For Ga4Se3S (R3m), which biaxial strain in the (0001) plane brings the minimum direct gap to 1.174 eV, within 0.040 eV? Each trial is a PBE+D3(BJ) calculation in VASP. The available settings are -1.6, -0.8, 0, +0.8 and +1.6 %. There are no runs at any other setting.

At +1.6 %, the result is 0.595 eV. Too low at an extreme setting means the search can only move one way. The next run uses +0.8 % and returns 0.751 eV. Draw a straight line through the last two points: it hits the target near -1.37 %. We take -1.6 %, the closest setting, and get 1.288 eV. On a straight line through the last two results, the target sits at about -1.09 %. At -0.8 %, the nearest setting, we get 1.101 eV. So the target of 1.174 eV is bracketed by the neighbours -1.6 % and -0.8 %, yet both fall outside the tolerance. That ends the search with no setting found. -0.8 % is closest, giving 1.101 eV. On a straight line between the two, the target would sit at about -1.11 %.